The task: find the biaxial strain in the (001) plane at which Si3Ge2SnC2 (Cm) has a density of 4.587 g/cm³, give or take 0.006 g/cm³. Each trial is a PET-OMat-S calculation run in UPET 0.3.1. For this exercise, a calculation can be done at -1, -0.5, 0, +0.5 and +1 %, but not in between or beyond these values.

Run one is at 0 % and yields 4.617 g/cm³. The value so far is too high. Since stretching a crystal usually lowers its density, the next setting should be +0.5 %. It gives 4.589 g/cm³. We are within the tolerance now, and the search stops.